This section searches 12 crystals with the spinel structure for a crystal with a lattice parameter a of 10.212 Å, allowing a deviation of 0.100 Å. Calculations with LDA in VASP are carried out for one candidate after another. The following table gives the known mean atomic mass of every candidate.

```
candidate,mean atomic mass (u)
Y2CdSe4,86.6
ZnNi2O4,35.3
MgMn2S4,37.5
CoRh2O4,47.0
V2InO4,40.1
MgMn2Se4,64.3
Co2CuS4,44.2
Al2CdSe4,68.9
PdRh2O4,53.7
Al2CdS4,42.1
CaCo2S4,40.9
MgMn2O4,28.3
```

Among crystals with the spinel structure, a higher mean atomic mass has mostly gone with a larger lattice parameter a in earlier results, and the search makes use of this.

The first candidate is PdRh2O4, whose lattice parameter a comes out as 8.584 Å. Because the last result is too low, the search moves to a crystal with a higher mean atomic mass, namely Al2CdSe4 (68.9 u). The result is 10.739 Å. The last two results, joined by a straight line, indicate a mean atomic mass of about 65.2 u. The next candidate is therefore MgMn2Se4, whose mean atomic mass of 64.3 u is closest, and the calculation gives 10.299 Å. This crystal meets the target of 10.212 Å within the tolerance, and the search ends after three runs.